The aim is to find, among 10 crystals that contain boron, one whose minimum direct gap is 2.737 eV within 0.300 eV. Candidates are done one at a time, with revPBE+D3(BJ) in CP2K. Earlier calculations provide the mean nearest-neighbour distance of every candidate. The table shows them.

```
candidate	mean nearest-neighbour distance (Å)
B3SbP2 (Imm2)	1.974
BN (wurtzite)	1.554
Al3B2As3P2 (Imm2)	2.201
BN (rock salt)	1.734
GaB3PN3 (Pmm2)	1.553
BN (zinc blende)	1.556
GaB3P4 (P-43m)	2.023
BAs (wurtzite)	2.045
B3SbAs2 (Imm2)	2.079
BN (NiAs type)	1.742
```

Earlier results for crystals that contain boron show that a larger mean nearest-neighbour distance mostly goes with a smaller minimum direct gap. This guides the choice among the candidates. The search starts with Al3B2As3P2, whose minimum direct gap is 0.377 eV. That is too low. The next candidate has a smaller mean nearest-neighbour distance. It is GaB3P4, at 2.023 Å, and it gives 0.393 eV. The value is too low. So the next pick is BN (NiAs type), whose mean nearest-neighbour distance is smaller, at 1.742 Å. It gives 5.334 eV. Joining the last two results with a straight line gives a target mean nearest-neighbour distance of about 1.890 Å. Next is B3SbP2, the closest left at 1.974 Å. It gives 0.841 eV. The search ends without a match. The results so far and the rule behind the search put the wanted mean nearest-neighbour distance between 1.742 Å and 1.974 Å. No untried candidate falls in that range. The closest result was for B3SbP2, at 0.841 eV.